Setting the share of Cd replaced by Zn to get the target mean nearest-neighbour distance for CdS (wurtzite)

The question was what share of Cd replaced by Zn brings the mean nearest-neighbour distance of CdS (wurtzite) to 2.568 Å, give or take 0.010 Å. I searched for the answer with PET-OMat-S in UPET 0.3.1. Runs are possible only at 0, 33.3, 66.7, 83.3 and 100 %.

My first run, at 83.3 %, gave 2.372 Å. That is too low, and from one run I couldn't tell which way to go, so I tried 100 % next. It gave 2.359 Å. This made things worse, so I went the other way, to 33.3 %, and found 2.432 Å.

I was heading the right way but hadn't reached the target, so I tried 0 % next. The result was 2.570 Å. This is close enough to 2.568 Å, and the search ended with that run. Exactly 2.568 Å should be reached near 0.5 %, interpolating between the results.